To find out at which share of Zn replaced by Cd the volume per atom of ZnTe (wurtzite) equals 32.01 Å³ within 0.30 Å³, a series of PBEsol runs was made in Quantum ESPRESSO. We only have calculations at 0, 16.7, 66.7, 83.3 and 100 %, so those are the settings to choose from.

We start at 83.3 %, which gives 33.20 Å³. That is too high, and one run doesn't show which way to go, so a second run follows at 16.7 %. It gives 28.91 Å³. Going by a straight line through the last two runs, the target should be at about 65 %. Running at the nearest setting, 66.7 %, gives 32.05 Å³. That counts as a match for the target, and the search ends here after three runs.